This search addresses the strain along [110] under uniaxial stress at which LaIr2 (cubic Laves) attains a density of 14.85 g/cm³ (tolerance 0.01 g/cm³), using SIESTA 5.4.2 at the PBE level. The accessible settings were limited to -1.2, 0, +1.2 and +2.4 %, and no intermediate values were considered.

The first run, at 0 %, gives 14.97 g/cm³. +2.4 % was tried next, because the value so far was too high and stretching a crystal usually lowers its density. It gave 14.85 g/cm³. The target of 14.85 g/cm³ is thus met within the tolerance, and no further runs were required.